Target for this search: a band gap of 5.0 eV, within 0.2 eV, among 16 crystals that contain fluorine. Candidates are calculated in turn with LDA in CP2K. Each candidate's formation energy, taken from earlier calculations, appears in the following table.

```
candidate          structure  formation energy (eV/atom)
Na4I3F                 Pm-3m                     -1.6901
BiSbN2F2                C2/c                     -0.7873
NaVAgF6                F-43m                     -2.4727
BiOF                  P4/nmm                     -1.8722
Ni2NF                  P-4m2                     -0.6281
BiF3                P6_3/mmc                     -2.4790
In4N3F3                   C2                     -1.0881
CuSbF4                  R-3m                     -1.7566
RbMnF3      cubic perovskite                     -2.7698
NaBF4                   Cmcm                     -3.1278
Cs2CdPbF6               R-3m                     -2.6075
Sn2BrNF4                Pmmm                     -1.1653
MgZnF4                I4_1md                     -3.0597
CuSbI2F2                P4mm                     -1.1764
ZnCd2Br4F2            I4/mmm                     -1.3241
La2SeCl2F2              R-3m                     -3.1886
```

Guiding the choice is a rule from earlier results for crystals that contain fluorine: as formation energy rises, band gap mostly falls.

The first candidate is Ni2NF, with a band gap of 0.0 eV.

Too low. Next is BiF3, whose formation energy of -2.4790 eV/atom is lower, with a result of 5.1 eV.

With this result the crystal that was looked for has been found.